Finding the biaxial strain in the (100) plane that gives TiO2 (P4_2/mnm) the maximum zone-centre phonon frequency without LO shift we want

For TiO2 (P4_2/mnm), we look for the biaxial strain in the (100) plane that brings the maximum zone-centre phonon frequency without LO shift to 804.38 cm⁻¹, within 2.00 cm⁻¹. Each run uses r2SCAN in the unnamed code. The settings we can actually compute are -3, -1.5, 0, +1.5 and +3 %, and that is the full list.

Running first at 0 %, we get 811.81 cm⁻¹. That lands above the target. To see which way to go, we run a second time at +1.5 % and get 799.37 cm⁻¹. Between 0 % and +1.5 % there is no other setting, and the target of 804.38 cm⁻¹ lies between their results. Neither is within the tolerance, so we report the closer one, +1.5 %, with 799.37 cm⁻¹. Linear interpolation puts the target at about +0.9 %.